A search for a target change in volume per atom of LuNbO4 (P-4m2) by adjusting the pressure

Calculations with PET-MAD-S 1.6 in UPET 0.3.1 are used to find the pressure at which LuNbO4 (P-4m2) has a change in volume per atom of -4.59 %, to within 0.30 %. At settings other than 5, 10, 15 and 20 GPa, no runs could be done.

Starting at 15 GPa gives a value of -6.65 %. Because the value is too low and one run gives no direction, a second calculation is done at 10 GPa. The result is -4.75 %. The difference from the target is within the tolerance, and the search was complete after two runs.